Formation energy among crystals that contain barium

We look for a formation energy of -3.1526 eV/atom, within 0.0900 eV/atom, among 12 crystals that contain barium. Each candidate gets its own MACE-MPA-0 calculation in MACE. We start from earlier calculations of the volume per atom. The table gives it for every candidate.

| candidate | volume per atom (Å³) |
|---|---|
| Ba3SrTaNbSe9 (P3m1) | 31.888 |
| BaCaSn2O6 (Pm) | 14.197 |
| BaSr2PbO (P4/mmm) | 30.134 |
| BaLaZn2Ge2 (P-6m2) | 25.727 |
| BaFe2S3 (Cmcm) | 20.444 |
| Ba2SiGeO6 (Fm-3m) | 11.994 |
| BaCaSn2O6 (P4/mmm) | 14.040 |
| Ba2ScTaO6 (P4/mmm) | 14.496 |
| BaSrZrSnO6 (P4/mmm) | 14.705 |
| Ba2ScNbO6 (Pmm2) | 14.661 |
| BaCa2Sn3O9 (P4/mmm) | 13.847 |
| Ba3Ti4PbO12 (I4mm) | 13.535 |

Among crystals that contain barium, those with a larger volume per atom mostly have a higher formation energy. We use this trend to choose the next candidate.

We start with BaSr2PbO, which gives -1.4625 eV/atom.

Too high. Next comes Ba2ScNbO6, whose volume per atom is smaller at 14.661 Å³. Its result is -3.1710 eV/atom.

Its result meets the target of -3.1526 eV/atom. This crystal is the answer.